Target for TiAl (P4/mmm): a density of 3.83 g/cm³, within 0.01 g/cm³. I vary the pressure and calculate each setting with PET-OMat-S in UPET 0.3.1. My calculations are restricted to 0, 2, 4, 6 and 8 GPa, so the answer has to come from those runs.

I start at 4 GPa, which gives 3.98 g/cm³. Pressure raises the density. With the current value too high, that points me to 2 GPa, and the run there gives 3.90 g/cm³. Drawing a straight line through the last two results, I expect the target near 0.3 GPa. I run the closest setting, 0 GPa, and get 3.83 g/cm³. Close enough to 3.83 g/cm³. I stop the search after three runs.